My question here is simple: what pressure brings the volume per atom of AlInCu2O4 (P-3m1) to 11.73 Å³, give or take 0.02 Å³? To find out, I ran SevenNet-l3i5+D3(BJ) calculations in SevenNet 0.13.0. I could only run the calculations at 0, 1.5, 3 and 4.5 GPa, so the answer has to come from those settings.

At 0 GPa, the result is 11.86 Å³. So far the value was too high. It is well established that pressure lowers the volume per atom, so the next setting to try was 1.5 GPa, and it gave 11.73 Å³. This falls within the tolerance, and I stopped there.